Goal: among 15 crystals that contain magnesium, find one whose volume per atom is 22.0 Å³, allowing 0.8 Å³ either way. We run optB88-vdW in SIESTA 5.4.2 for one candidate at a time.

The table below gives the mean atomic mass of each candidate, which is known beforehand.

```
candidate             mean atomic mass (u)
MgTe (wurtzite)                         76
Mg4Te3S (P-4m2)                         64
MgCN2 (R-3m)                            16
Mg5ZnO6 (P31m)                          24
Mg2CuGeO4 (Cm)                          31
Mg2ZnCdO4 (P4/mmm)                      36
LiMg (CsCl type)                        16
K2MgCl4 (I4/mmm)                        35
MgAgPdSn (F-43m)                        89
MgZnO2 (R-3m)                           30
MgGeO3 (R-3)                            29
Mg4As2S (P4/mmm)                        40
Mg3Sb2 (C2/m)                           63
Mg6SbAs3 (Cm)                           49
Mg2Si (antifluorite)                    26
```

Among crystals that contain magnesium, a higher mean atomic mass has mostly gone together with a larger volume per atom in earlier results, which helps guide the choice here.

We start with Mg3Sb2, which gives 26.9 Å³. That is too high. The next candidate, Mg6SbAs3, has a lower mean atomic mass (49 u) and gives 23.1 Å³. A linear estimate from the last two results points to a mean atomic mass of roughly 45 u. The closest remaining candidate is Mg4As2S, at 40 u, which gives 22.5 Å³. So this crystal matches within the tolerance, and the search stops here.